For Ru2SnPbO6 (P4/mmm), where does the mean nearest-neighbour distance hit 2.1378 Å, to within 0.0020 Å, as we vary the pressure? We find out with MACE-MPA-0 in MACE. What we have to work with is a fixed set of settings, namely 0, 2.5, 5, 7.5 and 10 GPa.

The first run is at 0 GPa, and it comes out at 2.1563 Å.

What we have so far is too high. Physics helps here: pressure usually brings the atoms closer together. Following that, the next setting is 5 GPa, and it gives 2.1379 Å.

This lands close enough to 2.1378 Å, so we are done after two runs.